Finding the share of C replaced by Si that gives NbC (rock salt) a chosen lattice parameter a

At which share of C replaced by Si does the lattice parameter a of NbC (rock salt) reach 4.6902 Å, within 0.0090 Å? We answer this with calculations using PET-OMat-S in UPET. Only a fixed set of settings is available. These are 0, 6.25, 12.5 and 25 %.

We begin with 0 %. This gives 4.5046 Å. The first run used the setting at one end of the range, and its result was too low. Only settings on one side of it are left. The next run uses 6.25 %. It gives 4.5523 Å. A linear estimate from the last two runs points to about 24.3 %. We take the nearest setting, 25 %. The result is 4.6865 Å. The tolerance is met. The search took three runs in total.